This record addresses the following question: which of 8 crystals of space group I-4 has a Debye temperature of 362.2 K, within 6.0 K? The Debye temperature is calculated for one candidate at a time with PBEsol in the unnamed plane-wave code. Each candidate's mean nearest-neighbour distance has already been calculated. The values are given in the table below.

```
candidate  mean nearest-neighbour distance (Å)
Mg4BeSe5                                2.4020
LiAgB2S4                                2.0650
LiAgB2O4                                1.6741
GaInCdTe4                               2.6872
Al4GaSb5                                2.6573
Zn4SiSnO8                               1.8353
LiAgB2Se4                               2.1944
GaAg2BS4                                2.1201
```

Among crystals of space group I-4, a larger mean nearest-neighbour distance has mostly gone with a lower Debye temperature in earlier results, and the search uses this as a guide.

1. The search starts with GaInCdTe4, which gives 173.3 K.
2. This result is too low. A crystal with a smaller mean nearest-neighbour distance is therefore next. This is LiAgB2Se4, with a mean nearest-neighbour distance of 2.1944 Å. It gives 292.2 K.
3. The straight line through the two most recent results reaches the target at a mean nearest-neighbour distance of about 1.9043 Å. Zn4SiSnO8, whose mean nearest-neighbour distance of 1.8353 Å is nearest, yields 358.0 K.

The search is complete: Zn4SiSnO8 reaches 358.0 K, within the tolerance.